Biaxial strain in the (0001) plane needed for a chosen mean nearest-neighbour distance in ZnCdO2 (P3m1)

At which biaxial strain in the (0001) plane does the mean nearest-neighbour distance of ZnCdO2 (P3m1) reach 2.0510 Å, within 0.0007 Å? Calculations with PBEsol in VASP are used to find out. The available settings are limited to 0, +1.5, +3 and +4.5 %.

Run one is at 0 % and comes out at 2.0402 Å. The current value is too low. It is known that stretching a crystal usually moves its atoms apart, so +3 % is the sensible next setting. It gives 2.0506 Å. That is within tolerance of the target, so the search stops here after two runs.